This search goes through 13 crystals of space group P-3m1 looking for a Young's modulus of 178.2 GPa, within 10.0 GPa. We run PET-MAD-S 1.6 in UPET on one candidate at a time.

We already have the mean nearest-neighbour distance for all candidates from earlier work, as follows.

```
candidate  mean nearest-neighbour distance (Å)
TiAl5                                   2.7883
SrMg2N2                                 2.2800
BaCa2Sb2                                3.2441
Zr2HfN3                                 2.2663
TaMo2N3                                 2.1910
Sc3CuRu2                                2.7612
CaCd2Sb2                                2.9463
CaCd2P2                                 2.6938
CaCd2As2                                2.7755
Ba3SeS2                                 3.2347
Lu2ScAl9                                2.9148
Ru3WN4                                  2.0873
YCd2Ge2                                 2.7548
```

Among crystals of space group P-3m1, a larger mean nearest-neighbour distance has mostly gone with a lower Young's modulus in earlier results, so that is our guide here.

First up is Ba3SeS2, with a Young's modulus of 65.9 GPa. The value is too low, so we went for Lu2ScAl9, which has a smaller mean nearest-neighbour distance of 2.9148 Å. It gives 137.5 GPa. A straight line through the last two results puts the target at a mean nearest-neighbour distance of about 2.7330 Å. Of the candidates left, YCd2Ge2 comes closest, with 2.7548 Å, and it gives 78.7 GPa. The result for YCd2Ge2 moved away from the target, against the rule of thumb, so the mean nearest-neighbour distance is not all that matters. We carry on with the search. To bring the value up to the target, we chose a crystal with a smaller mean nearest-neighbour distance, namely Zr2HfN3 at 2.2663 Å. The result is 326.1 GPa. Drawing a straight line through the two latest results, the target should sit at a mean nearest-neighbour distance of roughly 2.5583 Å. Among those left, CaCd2P2 is nearest at 2.6938 Å. Its result is 87.1 GPa. That is too low, so we moved to a crystal with a smaller mean nearest-neighbour distance: SrMg2N2, at 2.2800 Å. It gives 177.2 GPa. This is the one we were looking for, found after six runs.